### Searching crystals of the CsCl type that contain copper for a target elastic constant C12

We search 11 crystals of the CsCl type that contain copper for one with an elastic constant C12 of 52.77 GPa, within 6.00 GPa, and calculate each candidate in turn with PBEsol in VASP 6.6.1.

The table below lists the volume per atom of each candidate from earlier calculations.

\begin{tabular}{lr}
\hline
candidate & volume per atom (Å³) \\
\hline
LaCu & 23.13 \\
BeCu & 9.47 \\
CoCu & 10.87 \\
CuAg & 14.03 \\
CuAu & 14.18 \\
CuRh & 12.59 \\
HfCu & 16.25 \\
ZnCu & 12.38 \\
ZrCu & 16.79 \\
GdCu & 20.45 \\
CuPd & 13.01 \\
\hline
\end{tabular}

The choice of candidates follows earlier results for crystals of the CsCl type that contain copper, in which those with a larger volume per atom mostly show a lower elastic constant C12. We start with CuRh, which gives 212.31 GPa. This is too high, so we move to a crystal with a larger volume per atom: LaCu, with 23.13 Å³. It gives 50.16 GPa. This crystal meets the target of 52.77 GPa, so the search ends after two runs.